**Matching a wanted lattice parameter c for CdGeSn2O4 (Cm) by adjusting the pressure**

Target: a lattice parameter c of 11.0580 Å for CdGeSn2O4 (Cm), give or take 0.0200 Å. The setting to find is the pressure. Calculations are done with optB88-vdW in CP2K. The available settings are 0, 1.5, 3 and 4.5 GPa. There are no runs at any other setting.

At 3 GPa, the result is 11.1997 Å.

We know that pressure usually shortens the lattice parameters. With the current value too high, that points to 4.5 GPa, and the run there gives 11.0587 Å.

Inside the tolerance. The search finishes after two runs.